### Going through crystals that contain silicon to hit a chosen band gap

Which of these 14 crystals that contain silicon has a band gap of 1.804 eV, within 0.100 eV? We find out by calculating band gap for one candidate after another with rSCAN in VASP. The atomic positions and cells were relaxed with PBEsol first. For guidance, this is the known mean atomic mass of each candidate:

<table>
<tr><th>candidate</th><th>structure</th><th>mean atomic mass (u)</th></tr>
<tr><td>Si2GeSnO8</td><td>Cmm2</td><td>31</td></tr>
<tr><td>NiCuSi2</td><td>Pmn2_1</td><td>45</td></tr>
<tr><td>SiC</td><td>zinc blende</td><td>20</td></tr>
<tr><td>Si3Ge3N8</td><td>Pm</td><td>30</td></tr>
<tr><td>Ni6Si2B</td><td>P-62m</td><td>47</td></tr>
<tr><td>Ni2PdPtSi4</td><td>Pm</td><td>66</td></tr>
<tr><td>TaW3Si3Ge</td><td>Pmm2</td><td>111</td></tr>
<tr><td>CoCuSi2</td><td>Pmn2_1</td><td>45</td></tr>
<tr><td>Ni6Si2C</td><td>P-62m</td><td>47</td></tr>
<tr><td>Si7SnC8</td><td>R3m</td><td>26</td></tr>
<tr><td>Hf3Si3N8</td><td>Pm</td><td>52</td></tr>
<tr><td>Si2GeSn</td><td>R3m</td><td>62</td></tr>
<tr><td>In2SiGeO7</td><td>Cm</td><td>40</td></tr>
<tr><td>Si5Sn</td><td>P3m1</td><td>43</td></tr>
</table>

Looking at earlier results for crystals that contain silicon, we see that a higher mean atomic mass usually comes with a smaller band gap. That tells us where to look. We begin with Ni6Si2C and get a band gap of 0.000 eV. Too low. Next is SiC, whose mean atomic mass is lower at 20 u, and it gives 1.752 eV. So SiC is our crystal, with 1.752 eV. That took two runs.